Calculations with PET-OMat-S+D3(BJ) in UPET 0.3.1 are used to find, among 15 crystals of space group Cm, one with an estimated Vickers hardness of 4.13 GPa within 0.10 GPa. Each calculation treats a single candidate.

The following table lists the candidates together with their formation energy, taken from earlier calculations.

```
candidate      formation energy (eV/atom)
AlGaInAs3                         -0.2688
Ga3InSbAs3                        -0.1944
Al2GaInSbAsP2                     -0.2347
Al2Ga5InP8                        -0.4038
Al4GaInSb2As4                     -0.2347
Al2Ga5InAs8                       -0.2897
Al2In4As3P3                       -0.2555
AlGaIn4As3P3                      -0.2309
Al4GaSb4As                        -0.1210
Ga5InP6                           -0.3520
GaIn2SbAs2                        -0.1311
In2AsP                            -0.1727
Al5Ga3Sb2As6                      -0.2771
Al2InSb2As                        -0.1235
In4BSb3As2                         0.0731
```

For crystals of space group Cm, previous calculations indicate that the estimated Vickers hardness is mostly lower where the formation energy is higher. The candidates are selected on this basis.

For Al4GaInSb2As4, the first candidate, the calculation gives 4.91 GPa. Too high a result calls for a higher formation energy. The candidate GaIn2SbAs2, at -0.1311 eV/atom, gives 3.87 GPa. A straight line through the two latest results reaches the target at a formation energy near -0.1570 eV/atom. With -0.1727 eV/atom, In2AsP is the nearest remaining candidate and gives 4.22 GPa. This crystal is therefore the one sought, and the search ends.